Our question is at what strain along [010] under uniaxial stress the band gap of HfTi3O8 (C2/m) reaches 1.873 eV, allowing a tolerance of 0.006 eV. To answer it, we run calculations with PBE in SIESTA. For these calculations we started from crystal structures that had been relaxed with PBEsol. Only -3, -1.5, 0, +1.5 and +3 % are available as settings for the runs, and any answer must be chosen from among them.

To get started, we calculate at -1.5 % and obtain 1.974 eV. The value is above the target. Since one run does not show the direction, we try 0 % next and get 1.933 eV. If we draw a straight line through the two most recent results, it meets the target near +2.2 %. We therefore run at +1.5 %, the closest available setting, and get 1.895 eV. Using a straight line through the last two points, we estimate that the target lies at about +2.4 %. The run at +3 %, the nearest available setting, yields 1.871 eV. This is close enough to 1.873 eV to count as a match, so no further runs are needed. In total we made four runs.